The goal is to find the biaxial strain in the (10-10) plane that brings the minimum direct gap of Mg3ZnO4 (R-3m) to 3.420 eV, with a tolerance of 0.010 eV. Each run is an optB88-vdW calculation in SIESTA 5.4.2. The settings you can choose from are -2.25, -1.5, -0.75 and 0 %, and nothing in between can be run.

Our first run is at 0 %. The result is 3.287 eV. With −1.5 %, the next run gives 3.417 eV. This is the only direction left, because the first run used the last setting at one end of the range and its value was too low. That meets the target of 3.420 eV within the tolerance, and the search ends.